We have 14 crystals that contain silver. We want one whose basal-plane thermal expansion coefficient at 300 K is 22.48 ×10⁻⁶/K, give or take 0.70 ×10⁻⁶/K. The basal-plane thermal expansion coefficient at 300 K comes from PBEsol calculations in VASP, one crystal after another. Here is the formation energy for each candidate, taken from earlier calculations.

| candidate | formation energy (eV/atom) |
|---|---|
| InAgO2 (P6_3/mmc) | -1.11 |
| Al3Ag (I4/mmm) | 0.01 |
| InAgO2 (R-3m) | -1.11 |
| CoAgO2 (P6_3/mmc) | -0.86 |
| AlAg (WC type) | -0.08 |
| Ag2F (CdI2 type) | -0.68 |
| AlCuAg (P3m1) | -0.03 |
| InAg2Au (P-3m1) | 0.01 |
| Al3Ag (P4/mmm) | -0.03 |
| Al2CuAg (P-6m2) | -0.08 |
| BaAgBi (P6_3/mmc) | -0.68 |
| AlAgO2 (P6_3/mmc) | -2.06 |
| BaAgAs (P-6m2) | -0.79 |
| ScAg2 (I4/mmm) | -0.33 |

Earlier results for crystals that contain silver give a useful rule. A higher formation energy mostly comes with a larger basal-plane thermal expansion coefficient at 300 K. So the formation energy guides the choice.

The search begins with ScAg2, which gives 12.75 ×10⁻⁶/K.

The result is below the target. Next: a crystal with a higher formation energy, namely Al3Ag (I4/mmm) (0.01 eV/atom). Result: 22.74 ×10⁻⁶/K.

This crystal meets the target of 22.48 ×10⁻⁶/K. The search ends after two runs.